For ZrTiN2 (R-3m), I need the thickness of a film with (11-20) faces that brings the density of states near the Fermi level to 0.533 states/eV per atom, within 0.008 states/eV per atom. The runs use PBEsol in VASP. My choice is limited to 4.7, 6.2, 7.8 and 9.3 Å.

First run, at 7.8 Å: 0.448 states/eV per atom. The result is too low. With only one point I do not know which way to move, so I run 4.7 Å: 0.534 states/eV per atom. This result is within the tolerance, so no further runs are needed.